The aim is to find, among 17 crystals that contain thallium, a crystal whose mean nearest-neighbour distance is 3.626 Å to within 0.050 Å. Each candidate is calculated in turn with PBE using GPAW 26.7.0.

Each candidate comes with a known mean atomic mass, listed here.

| candidate | structure | mean atomic mass (u) |
|---|---|---|
| NaTl | I4_1/amd | 113.69 |
| ZnTl2I3Cl | P2_1 | 127.18 |
| LiTlPd2 | I4/mmm | 106.04 |
| TiTl2F6 | P-3m1 | 63.40 |
| TiZnTl2S4 | C2/m | 81.28 |
| RbTl2Bi | Heusler | 175.80 |
| Tl3RuF6 | Fm-3m | 82.82 |
| NaTlGeF6 | F-43m | 46.00 |
| ZrZnTl2S4 | C2/m | 86.70 |
| Tl5ICl4 | P4/mmm | 129.06 |
| KTlBr2 | P-3m1 | 100.82 |
| TlBr | CsCl type | 142.14 |
| NaTl2Bi | Heusler | 160.18 |
| CrTlS2 | R3m | 80.12 |
| GaTlTe2 | I4/mcm | 132.33 |
| Mg10GaTl | C2 | 43.10 |
| Tl3Se3N | R3m | 123.44 |

For crystals that contain thallium, earlier results show that the mean nearest-neighbour distance is mostly larger where the mean atomic mass is higher, so the search follows that trend.

The first candidate is Tl5ICl4, and its mean nearest-neighbour distance comes out at 3.288 Å.

The result is too low, so a crystal whose mean atomic mass is higher comes next. That is NaTl2Bi (160.18 u), which gives 3.425 Å.

That is too low, so the next candidate should have a mean atomic mass that is higher: RbTl2Bi, with 175.80 u. It gives 3.591 Å.

So RbTl2Bi is the answer, giving 3.591 Å, and the search needed three runs.